Finding a crystal of the required ionisation energy among single layers that contain oxygen

Runs with PBEsol in Quantum ESPRESSO are made on 11 single layers that contain oxygen, one candidate at a time, to find one with an ionisation energy of 7.0 eV to within 0.2 eV.

Values of band gap already calculated for the candidates:

<table>
<tr><th>candidate</th><th>band gap (eV)</th></tr>
<tr><td>MgH2O2</td><td>3.3</td></tr>
<tr><td>PbSO4</td><td>3.9</td></tr>
<tr><td>SnSeO4</td><td>3.4</td></tr>
<tr><td>CdPb5O6</td><td>2.3</td></tr>
<tr><td>HfO2</td><td>5.0</td></tr>
<tr><td>CaH2O2</td><td>3.7</td></tr>
<tr><td>K2O</td><td>0.6</td></tr>
<tr><td>Na2O</td><td>1.0</td></tr>
<tr><td>Rb2O</td><td>0.4</td></tr>
<tr><td>YBiCl2O2</td><td>3.7</td></tr>
<tr><td>Cs2O</td><td>0.9</td></tr>
</table>

Among single layers that contain oxygen, a larger band gap has mostly gone with a higher ionisation energy in earlier results. The search uses this as a guide.

A first run on K2O returns an ionisation energy of 1.7 eV.

Below target, hence a candidate with a larger band gap: PbSO4, with 3.9 eV, giving 7.2 eV.

That matches the target of 7.0 eV. Search closed after two runs.